The aim here is to find the strain along [11-20] under uniaxial stress for which GaN (wurtzite) has a uniaxial stress of 2.4 GPa, within 0.3 GPa, using PBE calculations in SIESTA 5.4.2. Runs are limited to -1, -0.5, +0.5 and +1 %, and no intermediate settings are available.

We begin at +0.5 %, which gives 1.3 GPa.

Physically, more stretching needs more tensile stress. As the value so far is too low, the next run was made with +1 %, which yields 2.5 GPa.

This agrees with the target of 2.4 GPa within the tolerance, and the search ends after two runs.